Search for a chosen ionisation energy among films with (110) faces

The search looks among 9 films with (110) faces for one with an ionisation energy of 5.9 eV, within 0.1 eV. Each candidate is calculated in turn with PBE in Quantum ESPRESSO. The following table shows the band gap for each candidate, taken from earlier calculations.

| candidate | crystal structure | film | band gap (eV) |
|---|---|---|---|
| LiZnN(110) | half-Heusler | 8.7 Å | 0.559 |
| CdS(110) | – | 15 Å, S at the surface | 1.405 |
| SiGe(110) | zinc blende | 17.8 Å, H-capped | 0.885 |
| CuBr(110) | zinc blende | 6.1 Å | 1.162 |
| SiO2(110) | rutile | 9.0 Å | 3.568 |
| BeS(110) | zinc blende | 5.2 Å | 2.206 |
| Ga2O3(110) | C2/m | 12.0 Å | 1.848 |
| BaCl2(110) | fluorite | 15.5 Å | 4.777 |
| Cd2TeSe(110) | – | 9 Å, Se at the surface | 1.109 |

Earlier results for films with (110) faces show that those with a larger band gap mostly have a higher ionisation energy. This trend guided the choice of candidates.

The first calculation, for Cd2TeSe(110), gives 5.4 eV. The value is too low. The search moves to a larger band gap. Ga2O3(110), with 1.848 eV, gives 6.8 eV. A linear estimate from the last two results gives a band gap of about 1.373 eV. The closest remaining crystal is CdS(110), at 1.405 eV. Its result is 6.0 eV. This crystal is therefore the one sought.